Among 12 crystals of four elements, we seek one whose band gap is 3.384 eV, to within 0.200 eV. Runs in SIESTA with WC give the band gap candidate by candidate. The crystal structures come from an earlier relaxation with HSE06. The mean atomic mass of every candidate is already known:

| candidate | structure | mean atomic mass (u) |
|---|---|---|
| LaYSi2O7 | C2/c | 36.0 |
| BaTiAl2O6 | R32 | 33.5 |
| NaLiTa2O6 | R3 | 48.8 |
| CdCu2GeS4 | I-42m | 55.0 |
| Ba2TaBiO6 | C2/m | 76.1 |
| AlGaTeS2 | Cc | 57.7 |
| Ga4CdSb4Se | R3m | 95.7 |
| CdCu2GeS4 | Aem2 | 55.0 |
| LaYSi2O7 | C2 | 36.0 |
| CdCu2GeSe4 | I-4 | 78.5 |
| LaYSi2O7 | C2/m | 36.0 |
| CdCu2GeS4 | P1 | 55.0 |

Earlier results on crystals of four elements guide the selection. Where the mean atomic mass is higher, the band gap is mostly smaller.

We start with LaYSi2O7 (C2/m). Its band gap comes out as 4.628 eV.

The value is too high. Next comes NaLiTa2O6, with a higher mean atomic mass of 48.8 u, and it gives 3.345 eV.

This crystal is the one the search looks for, and the search ends after two runs.